Calculations with PBE in the unnamed code are used to find which of 9 crystals of space group Fm-3m that contain sulfur has a density of 3.366 g/cm³. Candidates are taken one by one, and a deviation of up to 0.100 g/cm³ is accepted. For each candidate, the mean atomic mass is already available:

```
candidate	mean atomic mass (u)
SiS3	31
AlGe6S	62
NaS6	31
CdS3	52
BeS3	26
HgS3	74
Bi3S	165
ZnS3	40
Y3Ge6S	73
```

Previous results for crystals of space group Fm-3m that contain sulfur suggest a link: a higher mean atomic mass mostly comes with a higher density. The choice of candidates follows this.

1. The search starts with CdS3, which gives 4.789 g/cm³.
2. The value lies above the target, so the next candidate needs a lower mean atomic mass. BeS3, with 26 u, gives 3.101 g/cm³.
3. The result is below the target. A crystal with a higher mean atomic mass is next, SiS3 at 31 u, and it gives 3.319 g/cm³.

The result meets the target value 3.366 g/cm³. This crystal is the one sought, found after three runs.